We have 9 crystals that contain ruthenium and want one whose density of states near the Fermi level is 0.37 states/eV per atom, plus or minus 0.02 states/eV per atom. One candidate at a time, we calculate it with PBEsol in the unnamed code. So before starting, here is the mean nearest-neighbour distance of each candidate, as found in earlier calculations.

| candidate | mean nearest-neighbour distance (Å) |
|---|---|
| Zr3RuN4 (I4/mmm) | 2.21 |
| Ta3AlRu2 (P4/mmm) | 2.73 |
| RuW3N4 (P3m1) | 1.99 |
| Cu2AgRu (P3m1) | 2.57 |
| IrRu2 (CdI2 type) | 2.64 |
| Nb7Ru (I4/mmm) | 2.79 |
| HfTi2RuN4 (P4mm) | 2.08 |
| Sr2NbRuO6 (I4/m) | 2.11 |
| Sc3RuC4 (Immm) | 1.87 |

So for crystals that contain ruthenium, the earlier results suggest a rule: when the mean nearest-neighbour distance is larger, the density of states near the Fermi level is mostly higher too. We use that to pick candidates.

So we try Nb7Ru first, and the density of states near the Fermi level is 0.78 states/eV per atom. Too high. We go to a smaller mean nearest-neighbour distance and take Sr2NbRuO6, whose mean nearest-neighbour distance is 2.11 Å. That gives 0.33 states/eV per atom. A linear estimate from the last two results points to a mean nearest-neighbour distance of roughly 2.17 Å. So we take Zr3RuN4, whose mean nearest-neighbour distance is 2.21 Å, and get 0.38 states/eV per atom. That meets the target of 0.37 states/eV per atom within the tolerance, so this crystal is the answer. The search took three runs.